We want the density of states near the Fermi level of Ti2Ga (P6_3/mmc) to be 1.05 states/eV per atom, give or take 0.01 states/eV per atom. The setting we change is the biaxial strain in the (0001) plane. Each run is an LDA calculation in Quantum ESPRESSO. Pick from -4.5, -3, -1.5 and 0 %. Those are the only settings we can run.

The first run, at 0 %, gives 1.11 states/eV per atom.
Since the first setting was at the end of the list and gave a value that is too high, the remaining settings all lie on one side. We take -3 %. The result is 0.97 states/eV per atom.
A straight line through the last two points meets the target at roughly -1.3 %. So we try -1.5 % next. The result is 1.05 states/eV per atom.
That falls within the tolerance. We are done after three runs.